### Selecting a crystal from crystals that contain phosphorus by its elastic constant C12

Among 8 crystals that contain phosphorus, a crystal with an elastic constant C12 of 40.0 GPa is sought, with a tolerance of 2.0 GPa. Each candidate is calculated in turn, using PET-MAD-S 1.6+D3(BJ) in UPET 0.3.1.

Earlier calculations provide the mean nearest-neighbour distance of the candidates. The following table summarises them.

```
candidate     structure  mean nearest-neighbour distance (Å)
Al2Ga3InP6           R3                                 2.37
SnPbSbP             R3m                                 2.64
AlGaSbP             R3m                                 2.43
SnPbBiP             R3m                                 2.67
SnPbAsP             R3m                                 2.59
SiBPN4               R3                                 1.49
GaBPN              P3m1                                 1.77
GaP         zinc blende                                 2.35
```

Within crystals that contain phosphorus, earlier results show a trend. Those whose mean nearest-neighbour distance is larger mostly have an elastic constant C12 that is lower. This trend guides which candidate is taken next.

The first candidate is SnPbAsP. Its elastic constant C12 comes out as 22.9 GPa. A result that is too low calls for a smaller mean nearest-neighbour distance. The candidate Al2Ga3InP6 has 2.37 Å. It yields 53.7 GPa. A straight line through the last two points indicates a mean nearest-neighbour distance of about 2.47 Å, and AlGaSbP, whose mean nearest-neighbour distance of 2.43 Å is the nearest among the rest, returns 41.0 GPa. This crystal is therefore the one that was sought.